This workflow searches 14 crystals of space group R3 for a minimum direct gap of 5.81 eV, accepting results within 0.20 eV. Each candidate is calculated in turn with PBE0 in VASP. Before these calculations, all structures had been relaxed with PBE.

The candidates, with their known values of mean atomic mass, are as follows.

| candidate | mean atomic mass (u) |
|---|---|
| TaNbAg2O6 | 58.6 |
| Na3AsH6O7 | 15.4 |
| Al3GaSe6 | 62.4 |
| LuIn3O6 | 61.5 |
| LaYCr2O6 | 42.8 |
| LiTi2SbS6 | 41.7 |
| YSc2AlO6 | 30.2 |
| Al3BiO6 | 38.6 |
| Na3VH6O7 | 14.0 |
| LiNbAgSbO6 | 42.5 |
| Na3NbH6O7 | 16.5 |
| MgTi2CdO6 | 32.8 |
| Na3TaH6O7 | 21.6 |
| Li2TaNbO6 | 38.4 |

For crystals of space group R3, earlier calculations indicate that a smaller minimum direct gap mostly accompanies a higher mean atomic mass. The candidates are ranked accordingly.

1. The first candidate is LiTi2SbS6, with a calculated minimum direct gap of 1.92 eV.
2. Since the value is too low, Na3VH6O7 is tried next because of its lower mean atomic mass of 14.0 u. Its result is 6.32 eV.
3. The last two results, joined by a straight line, indicate a mean atomic mass of around 17.2 u. The closest candidate still available is Na3NbH6O7 (16.5 u). Its result is 7.14 eV.
4. This goes against expectation: Na3NbH6O7 brings the value further from the target, so factors other than the mean atomic mass play a part. The search proceeds. As the value exceeds the target, a crystal with a higher mean atomic mass is chosen next. This is YSc2AlO6, at 30.2 u, and the result is 7.03 eV.
5. As the value exceeds the target, a crystal with a higher mean atomic mass is chosen next. This is Al3BiO6, at 38.6 u, and the result is 4.71 eV.
6. Linear estimate for the mean atomic mass at the target: about 34.6 u. Nearest remaining candidate: MgTi2CdO6, at 32.8 u, giving 5.68 eV.

This is the crystal the search was looking for, so it ends here.